Using PBEsol in GPAW, we search for the biaxial strain in the (11-20) plane that brings the density of HfZn2SnO6 (R3) to 7.43 g/cm³, accepting any result within 0.02 g/cm³. We can run the calculation at -2.4, -1.2, 0, +1.2 and +2.4 %, but not at settings between these values.

The first run, at 0 %, gives 7.64 g/cm³. Our current value was too high. Physics helps here: stretching a crystal usually lowers its density. That fixes the side of the next setting, +1.2 %, and the run there gave 7.54 g/cm³. A straight line through the last two runs reaches the target at about +2.5 %. The nearest setting available is +2.4 %, and it gives 7.44 g/cm³. That meets the target of 7.43 g/cm³ within the tolerance, which ends the search after three runs.